**The energy above the undeformed crystal of PbO (P4/nmm) as a function of uniaxial strain along x**

The aim is to determine at which uniaxial strain along x the energy above the undeformed crystal of PbO (P4/nmm) reaches 1.3 meV/atom, within 0.2 meV/atom. This is addressed with calculations at the PBE+D3(BJ) level in the unnamed code. Calculations are available only at +0.6, +1.2, +1.8, +2.4 and +3 %.

At +2.4 %, the starting point, the calculation gives 2.2 meV/atom. The energy rises as the crystal is deformed further, as is known. As the value so far is too high, the search continues with +1.2 %, which produces 0.6 meV/atom.

With the target enclosed by the runs at +1.2 % and +2.4 %, the next calculation is placed between them, at +1.8 %. It yields 1.3 meV/atom. This is within the tolerance of the target, and the search ends here.

A complete list of the runs, in the order in which they were made, is given in the table below.

```
strain (%)  energy above the undeformed crystal (meV/atom)
2.4                                                    2.2
1.2                                                    0.6
1.8                                                    1.3
```